Question: what biaxial strain in the (001) plane gives YSc4In3N8 (Pm) an in-plane stress of −7.30 GPa, within 0.70 GPa? Runs at several settings with PET-MAD-S 1.6 in UPET 0.3.1 answer it. The available settings are -1.6, -0.8, +0.8 and +1.6 %. Runs at other values are not possible.

Run 1 is at +1.6 %. It gives 6.42 GPa. Current value: too high. Because more stretching needs more tensile stress, the search moves toward +0.8 %. Result: 3.31 GPa. A linear estimate through the two latest runs points to about −1.93 %. Taking the nearest setting, −1.6 %, we obtain −7.28 GPa. That is close enough to the target −7.30 GPa, and the search ends after three runs.